# Matching a wanted Young's modulus among crystals of two elements

To find which of 11 crystals of two elements reaches a Young's modulus of 75.9 GPa, to within 3.0 GPa, the candidates go through PBEsol+D3 calculations in SIESTA one at a time. From earlier calculations, the volume per atom of each candidate is already known:

```json
[
  {"candidate": "MgTe (NiAs type)", "volume per atom (Å³)": 25.78},
  {"candidate": "AlP (zinc blende)", "volume per atom (Å³)": 20.46},
  {"candidate": "ZnO (wurtzite)", "volume per atom (Å³)": 11.66},
  {"candidate": "InTe (P6_3/mmc)", "volume per atom (Å³)": 34.85},
  {"candidate": "Li2S (antifluorite)", "volume per atom (Å³)": 14.84},
  {"candidate": "MgCl2 (CdI2 type)", "volume per atom (Å³)": 21.68},
  {"candidate": "NaH (rock salt)", "volume per atom (Å³)": 13.26},
  {"candidate": "MgI2 (CdI2 type)", "volume per atom (Å³)": 33.18},
  {"candidate": "ZnO (P4_2/mnm)", "volume per atom (Å³)": 12.13},
  {"candidate": "AlN (zinc blende)", "volume per atom (Å³)": 10.42},
  {"candidate": "CdO (zinc blende)", "volume per atom (Å³)": 16.22}
]
```

The search is guided by earlier results for crystals of two elements, in which a larger volume per atom usually came with a lower Young's modulus.

The search starts with CdO, whose Young's modulus turns out to be 45.3 GPa.

The result lies below the target. We move to a crystal with a smaller volume per atom, ZnO (P4_2/mnm) (12.13 Å³), and get 79.8 GPa.

A straight line through the last two results puts the target at a volume per atom of about 12.59 Å³. Of the crystals left, NaH comes nearest, at 13.26 Å³, and gives 48.5 GPa.

Across three runs, the results and the guiding rule narrowed the likely volume per atom of the wanted crystal to between 12.13 Å³ and 13.26 Å³. Yet the list of untried candidates holds none in that range. The search therefore closes with ZnO (P4_2/mnm) as the closest result, at 79.8 GPa.